The aim of this experiment is to find the strain along [110] under uniaxial stress at which Cr2Al (I4/mmm) has a volume per atom of 12.41 Å³, with a tolerance of 0.01 Å³. The runs use PBEsol in SIESTA. The possible settings for a run are limited to -1, 0, +1 and +2 %, so the answer has to be found among these values.

Starting at 0 %, the result is 12.29 Å³. The value so far is too low. Since stretching a crystal usually gives it more volume, the next run moves to +2 %, which gives 12.41 Å³. The target is reached at +2 %, where the calculation gives 12.41 Å³. In all, two runs were made.